### The biaxial strain in the (100) plane that gives MnCuO2 (P-1) a chosen volume per atom

The question here is at which biaxial strain in the (100) plane the volume per atom of MnCuO2 (P-1) reaches 11.293 Å³, within 0.020 Å³. It is answered with PBEsol calculations in VASP. For this question the available runs cover -1.2, 0, +1.2 and +2.4 % only.

The opening run is made at +2.4 % and comes out at 11.416 Å³. So far the result is too high. It is known that stretching a crystal usually gives it more volume, so 0 % is the natural next step, and it gives 11.165 Å³. By a linear estimate from the last two runs, the target should lie near +1.2 %. Using the closest available setting, +1.2 %, gives 11.290 Å³. This meets the target of 11.293 Å³ within the tolerance, and the search is complete.